### Finding among crystals that contain magnesium a crystal with a given minimum direct gap

The aim is to find, among 15 crystals that contain magnesium, a crystal with a minimum direct gap of 1.54 eV, accepted within 0.10 eV. Each candidate is calculated separately with PBEsol, using FLEUR. Before these calculations, the structures had been relaxed with a different method, r2SCAN. The mean atomic mass of each candidate is already known and is listed below.

```
candidate     structure  mean atomic mass (u)
MgZnTe2            P3m1                    86
MgO           rock salt                    20
MgBe2N2           P-3m1                    14
MgSe          rock salt                    52
LaYMgO4            I4mm                    45
MgZnO2           P4/mmm                    30
MgSe           P4_2/mnm                    52
Mg6Te5Se           Cmmm                    72
MgO         zinc blende                    20
Mg3ZnO4          P4/mmm                    25
MgSe          NiAs type                    52
MgTiO3              R3c                    24
BaMg2P2           P-3m1                    50
MgIn2O4          spinel                    45
Mg3ZnSn2O8         R-3m                    36
```

For crystals that contain magnesium, earlier results indicate that the minimum direct gap is mostly smaller where the mean atomic mass is higher. The search uses this to decide which candidate to try. Starting with Mg3ZnSn2O8, the calculated minimum direct gap is 1.32 eV. To bring the value up, the next candidate should have a lower mean atomic mass. The choice is Mg3ZnO4, at 25 u, which gives 3.57 eV. The last two results, joined by a straight line, meet the target at a mean atomic mass of about 35 u. Of the remaining crystals, MgZnO2 (30 u) is closest. It gives 2.88 eV. At this point the workflow stops. The rule used to choose candidates, together with the results gathered, places the wanted mean atomic mass between 30 u and 36 u. None of the candidates not yet computed has a value in that interval, so no further run is started. The nearest result was that of Mg3ZnSn2O8, 1.32 eV.